It is to be determined at which strain along [001] under uniaxial stress the mean nearest-neighbour distance of GaAs (zinc blende) reaches 2.4613 Å, within 0.0008 Å. This is answered by calculations with PBEsol in Quantum ESPRESSO. Calculations can be performed only at 0, +1.5, +3 and +4.5 %.

The first run is made at 0 % and gives 2.4511 Å.

The value obtained so far is too low. Since stretching a crystal usually moves its atoms apart, the next run is made with +3 %, which gives 2.4617 Å.

With this result inside the tolerance, the search is complete after two runs.

If the results are interpolated, a value of exactly 2.4613 Å corresponds to a setting of about +2.89 %.